### Identifying a crystal with a given formation energy among crystals of space group Imm2

The target is a formation energy of -1.23 eV/atom ± 0.05 eV/atom. Among 12 crystals of space group Imm2, candidates are calculated one by one using LDA (VASP).

The volume per atom of the candidates, known from previous calculations, is listed below.

| candidate | volume per atom (Å³) |
|---|---|
| Al2GaAs3 | 22.4 |
| Al4GaP5 | 20.1 |
| Zn3TeSeS | 22.4 |
| Ta3N5 | 11.2 |
| BeHg4Te5 | 30.8 |
| Hg3TeSeS | 28.7 |
| Sc2GeTeS3 | 21.4 |
| Si5Ge | 20.2 |
| Al2GaIn5Sb8 | 31.6 |
| Al4GaAs5 | 22.4 |
| Al4GaSb5 | 28.6 |
| In3SbAsP | 28.5 |

For crystals of space group Imm2, a higher formation energy is mostly found together with a larger volume per atom, according to earlier results. Candidates are chosen accordingly.

Initial candidate: Al2GaAs3, with -0.41 eV/atom. Since the result is too high, the next candidate has a smaller volume per atom. Ta3N5, with 11.2 Å³, gives -1.25 eV/atom. This crystal is therefore identified as the one sought, and no further candidates are examined.